### The band gap of Si2GeN4 (Pm) as a function of pressure, with a search for a target value

Using PBE in Quantum ESPRESSO 7.5, I searched for the pressure that gives Si2GeN4 (Pm) a band gap of 4.088 eV, within 0.020 eV. The geometries used here had been relaxed with PBEsol in advance. My calculations cover 0, 5, 10 and 15 GPa and nothing else.

At 0 GPa, the first result is 3.603 eV.
The first run uses the setting at one end of the range and gives a value that is too low. Only settings on one side remain, so 10 GPa comes next. It gives 3.988 eV.
The last step went the right way but not far enough, so I go on to 15 GPa. It gives 4.097 eV.
This meets the target: at 15 GPa the value is 4.097 eV, after three runs.
Exactly 4.088 eV would correspond to about 14.59 GPa, interpolated between the runs.

Here is the complete set of runs, in the sequence in which I performed them.

| pressure (GPa) | band gap (eV) |
|---|---|
| 0 | 3.603 |
| 10 | 3.988 |
| 15 | 4.097 |